### Crystals of two elements: search by density

Among 9 crystals of two elements, one with a density of 10.26 g/cm³ (tolerance 0.30 g/cm³) is wanted. Candidates are calculated singly with r2SCAN in GPAW. The table below lists the known mean atomic mass for every candidate.

| candidate | structure | mean atomic mass (u) |
|---|---|---|
| Ge3Pb | P3m1 | 106 |
| ZrPt | Cmcm | 143 |
| SiC | P-6m2 | 20 |
| YF3 | ReO3 type | 36 |
| SiGe2 | I-4m2 | 58 |
| RuMo | WC type | 99 |
| HfO2 | Pca2_1 | 70 |
| SrSn2 | P6/mmm | 108 |
| Si5Ge3 | P-43m | 45 |

The choice of candidate follows a trend seen in earlier results for crystals of two elements: a higher mean atomic mass mostly comes with a higher density.

Starting with SiC, we obtain a density of 3.03 g/cm³. The value falls short. RuMo, with a higher mean atomic mass of 99 u, is tried next and gives 11.23 g/cm³. Too high. The next candidate, SiGe2, has a lower mean atomic mass of 58 u and gives 4.38 g/cm³. The result is below the target. We move to a higher mean atomic mass and try HfO2 (70 u), which gives 10.46 g/cm³. The search therefore ends here, with this crystal as the one sought.